# The density of states near the Fermi level of sheets that contain tantalum and a search for a target value

There are 11 sheets that contain tantalum to choose from, and the one wanted has a density of states near the Fermi level of 0.405 states/eV per atom, to within 0.020 states/eV per atom. Its density of states near the Fermi level is found by calculations with r2SCAN+D3(BJ) in VASP, done for one candidate after another.

The table below lists the mean nearest-neighbour distance of each candidate, taken from earlier calculations.

\begin{tabular}{lrr}
\hline
candidate & form & mean nearest-neighbour distance (Å) \\
\hline
TaSnSe2S2 & single layer & 2.5225 \\
TaTeS & 4 layers & 2.5780 \\
TaSnSeS3 & 2 layers & 2.4884 \\
HfTaTe4 & 2 layers & 2.8187 \\
TaNbPdS6 & single layer & 2.3997 \\
TaSe2 & 2 layers & 2.5930 \\
TiTaSnS6 & 2 layers & 2.4301 \\
TaPtTe5 & 2 layers & 2.7219 \\
ZrHfTaS6 & single layer & 2.4972 \\
TaWMo2S8 & 2 layers & 2.4057 \\
TaMoS4 & single layer & 2.4251 \\
\hline
\end{tabular}

Previous results for sheets that contain tantalum indicate that the density of states near the Fermi level is mostly higher where the mean nearest-neighbour distance is larger. This relation guided the search. The search starts with TaTeS, which gives 0.877 states/eV per atom. Since the result is above the target, a crystal with a smaller mean nearest-neighbour distance is chosen next. This is TaNbPdS6, whose mean nearest-neighbour distance is 2.3997 Å, and it gives 0.126 states/eV per atom. A straight line through the two latest results points to a mean nearest-neighbour distance near 2.4659 Å. The remaining candidate closest to this is TaSnSeS3 (2.4884 Å). The calculation yields 0.387 states/eV per atom. The result is within the tolerance, which means this crystal is the answer, found after three runs.